Calculations with PBEsol in ABINIT 10.8.3 are used to find the pressure at which KLiH2S2 (P-4m2) has a band gap of 1.70 eV, to within 0.08 eV. The choice is limited to 0, 4, 8, 12 and 16 GPa, because runs were possible only at these settings.

The first run, at 0 GPa, gives 2.96 eV. With the first run at the limit of the range and its value too high, only the settings on the far side were left to try. 8 GPa came next and gave 2.27 eV. A linear estimate from the last two runs puts the target at about 14.6 GPa, so the next run is at 16 GPa, the nearest setting available. It gives 1.32 eV. A linear estimate based on the last two runs points to about 12.8 GPa. We therefore run at 12 GPa, the closest available setting, and obtain 1.75 eV. The result lies close enough to 1.70 eV to count as a match, and the search stopped here.